Screening crystals that contain carbon for a target density

Goal: find one of 13 crystals that contain carbon with a density of 4.316 g/cm³, within 0.400 g/cm³. Candidates are calculated one by one with LAK in VASP.

The mean atomic mass is already known for each candidate:

```
candidate  structure  mean atomic mass (u)
GeC         wurtzite                    42
CuTeCN        P6_3mc                    54
ZrMoCN           R3m                    53
NaCNO            R3m                    16
Ta2NbSiC4       P3m1                    66
TaC          WC type                    96
ZrTa3C4         Cmmm                    85
W2C            P-31m                   127
TaNb3C4        Pm-3m                    63
Zr2Hf2CN3       R-3m                    74
SiC             P3m1                    20
TiC             P3m1                    30
AlW3C2      P6_3/mmc                   100
```

For crystals that contain carbon, earlier results link the two properties. Those with a higher mean atomic mass mostly have a higher density. The next candidate is chosen on this basis. First we calculate TaC. The density is 13.587 g/cm³. This is too high. So a crystal with a lower mean atomic mass is next: TiC, with 30 u. It gives 4.278 g/cm³. This is the one that was looked for. The search stops after two runs.